A target formation energy among crystals that contain hafnium

The aim is to find, among 13 crystals that contain hafnium, one with a formation energy of -0.71 eV/atom to within 0.10 eV/atom. Each candidate was calculated in turn with r2SCAN in VASP.

Previous calculations provide the mean nearest-neighbour distance for every candidate, listed below.

```
candidate            mean nearest-neighbour distance (Å)
HfMoO5 (Pm)                                        1.877
HfS2 (Fd-3m)                                       2.543
ZrHfTi2N4 (Cmmm)                                   2.196
Sr3Hf2NbO9 (P4/mmm)                                2.215
HfVMo2O8 (P-4m2)                                   1.972
Hf2TeN2 (Immm)                                     2.296
HfTaSi2 (P4/mmm)                                   2.609
HfTiN2 (Cm)                                        2.156
HfTi3C2N2 (Pmmm)                                   2.154
ScHf5 (P-62m)                                      3.119
HfTiGe2O6 (Fm-3m)                                  2.113
Sr3HfTiO7 (I4mm)                                   2.133
ZrHfN (Pm)                                         2.237
```

Earlier results for crystals that contain hafnium suggest that the formation energy is mostly higher where the mean nearest-neighbour distance is larger, and the search uses this as a guide.

The first candidate is HfTiGe2O6, with a formation energy of -2.24 eV/atom. The result is below the target, so we moved to HfTaSi2, whose mean nearest-neighbour distance is larger at 2.609 Å. It gives -0.31 eV/atom. A linear estimate from the last two points suggests a mean nearest-neighbour distance near 2.506 Å. The closest remaining candidate is HfS2, at 2.543 Å, giving -1.82 eV/atom. The search ends without a match. Judging by the results so far and the rule that guided the search, the crystal sought should have a mean nearest-neighbour distance between 2.543 Å and 2.609 Å, but none of the untried candidates falls within that range. The closest result was that of HfTaSi2, at -0.31 eV/atom.